Setting the uniaxial stress of TaNb2VO10 (Pm) by varying the strain along [010] under uniaxial stress

At what strain along [010] under uniaxial stress does the uniaxial stress of TaNb2VO10 (Pm) reach 3.9 GPa, to within 0.4 GPa? We answer this with PET-MAD-S 1.6 calculations in UPET. Calculations are available only at -2, -1, +1 and +2 %, so the answer has to be one of these settings.

A first calculation at -2 % yields -4.3 GPa.

Because more stretching needs more tensile stress and the current value is too low, the search moves to +1 %. The result there is 1.9 GPa.

The linear estimate from the last two runs is about +2.0 %. The nearest setting we can use is +2 %, giving 3.8 GPa.

This lies within the tolerance, so 3.9 GPa counts as reached after three runs in total.